Using HSE06@PBE in GPAW, I search for the share of S replaced by Se that gives NaYS2 (R-3m) a band gap of 3.38 eV, with a tolerance of 0.03 eV. The geometries come from a prior relaxation carried out with r2SCAN. Runs are possible at 0, 33.3, 50, 83.3 and 100 %, and at no settings outside this list.

I start at 83.3 %, which gives 2.90 eV.

This is too low. To learn which way to move, I run a second point at 100 %, which gives 2.83 eV.

The last change made things worse, so I switch to 50 % on the opposite side. The result is 3.06 eV.

The last step went the right way but not far enough, so I run further on at 33.3 %. It gives 3.17 eV.

The straight line through the last two results crosses the target at about 1 %. At the nearest setting, 0 %, I get 3.37 eV.

The search is complete after five runs, as the result falls within the tolerance.